We want to know at which pressure the minimum direct gap of PbF2 (fluorite) comes to 4.358 eV, give or take 0.005 eV. The calculations were done with PBEsol in VASP 6.6.1. Keep in mind that we can run it at 0, 5, 10, 15 and 20 GPa, and at no other setting.

The first setting tried was 0 GPa, and it gave 4.454 eV. The first run was at one end of the available settings, and its result came out too high. That leaves only the settings on one side, so the next run used 5 GPa, which gives 4.435 eV.

Going by a straight line through the last two points, the target should be reached near 25.3 GPa. The nearest available setting, 20 GPa, gave 4.358 eV. This result is close enough to 4.358 eV, so no further runs are needed. The search took three runs in total.